We search 16 crystals that contain lead for a volume per atom of 11.45 Å³. The tolerance is 1.00 Å³. Candidates are calculated one at a time with PBEsol in VASP.

We already know the mean atomic mass of every candidate. It is listed below:

```
candidate          structure  mean atomic mass (u)
Si9Pb                  I-4m2                    46
Sr2ZrPbO6               Amm2                    57
CrPbO3      cubic perovskite                    61
K8TiPbO8                  P1                    39
CaPbH4                Pmn2_1                    42
Si3SnPbC3               P3m1                    56
HgPbTeSe                P3m1                   154
SiGeSn2Pb2              P3m1                   125
SnPbTeSe              P2_1/m                   133
Cd2PbSe3                Imm2                   111
Na2CdPb                F-43m                    91
SiGePbC                 P3m1                    80
Zn4PbSeS4                R3m                    68
KPbBr3                  Amm2                    97
CaSnPb2               P4/mmm                   143
NaPbI3      cubic perovskite                   122
```

We know something from earlier results. In crystals that contain lead, the volume per atom is mostly larger when the mean atomic mass is higher. The search uses this.

First candidate: Sr2ZrPbO6, with a volume per atom of 14.72 Å³.

The last result is too high. So the next candidate has a lower mean atomic mass: CaPbH4, at 42 u. It gives 12.36 Å³.

The target was 11.45 Å³. This crystal meets it, so the search stops here.